This workflow looks for the biaxial strain in the (001) plane that brings the minimum direct gap of SiGeO4 (P2/c) to 2.878 eV, with a tolerance of 0.020 eV. The calculations use PBE+D3(BJ) in CP2K 2026.2. The crystal structures used here were relaxed beforehand with PBE. Only the settings -1, 0, +1 and +2 % can be computed.

A first run is made at 0 %. It gives 2.741 eV.

The value is too low. Since one run alone does not tell which direction raises it, a second run follows at +1 %, giving 2.595 eV.

From the last two runs, a linear estimate puts the target at about −0.9 %. The run is made at −1 %, the nearest available setting, and gives 2.888 eV.

That is close enough to the target of 2.878 eV, and the search stops after three runs.

Here is the complete set of runs from this workflow, arranged by the order of execution.

```
strain (%)  minimum direct gap (eV)
0                             2.741
1                             2.595
−1                            2.888
```